Tuning the lattice parameter c of ZrB2 (P6/mmm) by share of Zr replaced by Ta

Using VASP 6.6.1 with PBEsol, I determine at which share of Zr replaced by Ta the lattice parameter c of ZrB2 (P6/mmm) is 3.34 Å, to within 0.01 Å. The set of settings I can compute is fixed to 0, 33.3, 66.7 and 100 %, and no other setting can be checked.

Run 1 is at 33.3 %. It gives 3.43 Å. This is too high. With only one run, I cannot tell which way to go, so I try 100 % next. It gives 3.29 Å. From a straight line through the last two results, I expect the target near 76 %. At 66.7 %, the nearest setting I can use, the result is 3.34 Å. This is close enough to 3.34 Å, so no further run is needed.

The table below lists all runs described above, in the order in which I made them.

```
share replaced (%)  c (Å)
33.3                 3.43
100                  3.29
66.7                 3.34
```